# Matching a set value of formation energy in a screen of crystals that contain chromium

The question addressed was which of 12 crystals that contain chromium attains a formation energy of −1.3636 eV/atom, within 0.0600 eV/atom. The formation energy was calculated successively for single candidates, using MACE-MPA-0 with MACE 0.3.16.

The candidates are listed below together with their mean nearest-neighbour distance, taken from earlier calculations.

```
candidate            mean nearest-neighbour distance (Å)
Cr3InN (Pm-3m)                                     2.128
Cr5Mo3 (P4/mmm)                                    2.574
CrSn2 (P6_422)                                     2.971
CrWP4 (Cm)                                         2.263
TiCrN2 (P2/m)                                      2.035
HfTiCrN3 (I4mm)                                    2.050
Hf2NbCr2MoN6 (Amm2)                                2.081
TiCr2 (cubic Laves)                                2.571
ZrNbCrN3 (I4mm)                                    2.114
ZrHfCrN3 (Imm2)                                    1.988
TiCrSi2 (Imm2)                                     2.474
TiCrAgS4 (Imma)                                    2.445
```

The selection is guided by earlier results for crystals that contain chromium, in which a larger mean nearest-neighbour distance mostly went with a higher formation energy.

1. The search was started with CrWP4. Its formation energy was found to be −0.3574 eV/atom.
2. Since the last result was too high, a candidate with a smaller mean nearest-neighbour distance was taken. For ZrHfCrN3 (1.988 Å), −1.3086 eV/atom was obtained.

The target of −1.3636 eV/atom is thus met within the tolerance, and the search is concluded after two runs.